This search looks for a crystal among 11 crystals of space group P6_3/mmc that contain carbon whose longitudinal speed of sound comes to 5.602 km/s, to within 0.200 km/s. Each is calculated in turn with PET-MAD-S 1.6 in UPET 0.3.1. Known mean atomic mass for each candidate:

```
candidate  mean atomic mass (u)
LaAl3C3                      37
TaC                          96
V4SiC3                       33
Ti2Al3C4                     25
AlW3C2                      100
Zr2RuC                       74
Ti4SiC3                      32
Ta2CS                       101
Ta3Al3C5                     62
TiNb2AlC2                    47
Ta4SiC3                      98
```

For crystals of space group P6_3/mmc that contain carbon, a higher mean atomic mass has mostly gone with a lower longitudinal speed of sound in earlier results. That trend steers the selection.

The first crystal calculated is Ti4SiC3, with a longitudinal speed of sound of 9.012 km/s. Result too high. Next candidate TaC, mean atomic mass 96 u, higher than before. Result 5.596 km/s. This crystal is the one the search was looking for.